I sought the strain along [100] under uniaxial stress at which the volume per atom of H4C9N2O (C2/m) reaches 9.70 Å³ within 0.01 Å³, using r2SCAN+D3(BJ)-ATM calculations in the unnamed plane-wave code. Calculations can be carried out only at the following settings: -2, -1, 0, +1 and +2 %.

I began at 0 % and obtained 9.67 Å³.

Given that stretching a crystal usually gives it more volume, and that the value so far was too low, the appropriate next setting was +2 %. At this setting I found 9.73 Å³.

From a linear estimate through the last two points, the target should lie at roughly +1.0 %. I chose +1 % as the nearest available setting, which gave 9.70 Å³.

This lies within the tolerance around the target of 9.70 Å³, so I ended the search after three runs.

Below, each of the runs described above appears in the order in which I performed it.

| strain (%) | volume per atom (Å³) |
|---|---|
| 0 | 9.67 |
| 2 | 9.73 |
| 1 | 9.70 |